Target: a minimum direct gap of 0.39 eV (tolerance 0.01 eV) for AlInAs2 (P-4m2), adjusted through the biaxial strain in the (001) plane. Method: PBEsol, PySCF 2.15.1. The structures used in these calculations had previously been relaxed with PBE. Calculations are available only at 0, +1, +2 and +3 %.

The search starts at 0 %, with a result of 0.42 eV. A value that is too high at the very end of the range leaves only the settings on one side to be tried, and the search accordingly moved to +1 %, where the result was 0.39 eV. +1 % yields 0.39 eV and thus satisfies the target of 0.39 eV. The search comprised two runs.